The aim is to determine the pressure for which Ni7Si2Ge2 (P3m1) attains a lattice parameter c of 9.7718 Å, within a tolerance of 0.0090 Å. The calculations are carried out in VASP 6.6.1 with r2SCAN. Calculations are available only at the following settings: 0, 3, 6 and 9 GPa.

The search begins at 0 GPa, where the result is 9.8371 Å. So far the result is too high. It is known that pressure usually shortens the lattice parameters. The search therefore moves to 6 GPa, which yields 9.7086 Å. Linear estimation from the two latest results suggests a setting of about 3.0 GPa. The nearest one available, 3 GPa, returns 9.7706 Å. This is close enough to the target of 9.7718 Å to satisfy the tolerance. The search therefore ends, having required three runs.